### Tuning ZrSe3 (single layer) to a target film height by way of the biaxial strain in its plane

The question is at which biaxial strain in its plane the film height of ZrSe3 (single layer) comes to 6.197 Å, within 0.006 Å. It is settled by PBEsol calculations run in Quantum ESPRESSO. Runs are possible only at -0.8, 0, +0.8 and +1.6 %.

First run at +1.6 % gives 6.081 Å. +0.8 % comes next, because the first run, made at an extreme setting, gave too low a value and left settings on one side only. Result: 6.118 Å. Drawing a straight line through the last two results puts the target near −0.91 %. Next run at −0.8 %, the nearest available, gives 6.193 Å. This is within the tolerance, so the search ends.

The runs, in the sequence they were carried out:

| strain (%) | height (Å) |
|---|---|
| 1.6 | 6.081 |
| 0.8 | 6.118 |
| −0.8 | 6.193 |